Screening crystals of space group Cm for a wanted maximum zone-centre phonon frequency without LO shift

Search over 13 crystals of space group Cm for a maximum zone-centre phonon frequency without LO shift of 208.75 cm⁻¹ within 20.00 cm⁻¹. Method: PET-OMat-S in UPET 0.3.1, one candidate per run. The mean atomic mass, already known, is listed for each candidate:

```
candidate     mean atomic mass (u)
Al2In3As4P                      73
Al2B3P2N3                       19
AlB4P5                          23
PtGeSb2TeSe4                   106
Na2Au2GePb                     120
BaMg2Al2                        48
AlGaInP3                        51
Sn2Bi2Se5                      117
Ta5VC2N4                        86
In3SbTe5Se                     118
Sc4In3N7                        44
Mn5Fe5Si2B4                     41
GeSnPb3                        163
```

Earlier results for crystals of space group Cm show that those with a higher mean atomic mass mostly have a lower maximum zone-centre phonon frequency without LO shift. This guides the choice. Start with Sc4In3N7: 562.13 cm⁻¹. Above the target, so a higher mean atomic mass is needed: PtGeSb2TeSe4, at 106 u, gives 193.27 cm⁻¹. This matches 208.75 cm⁻¹ within the tolerance, so this crystal is the one looked for.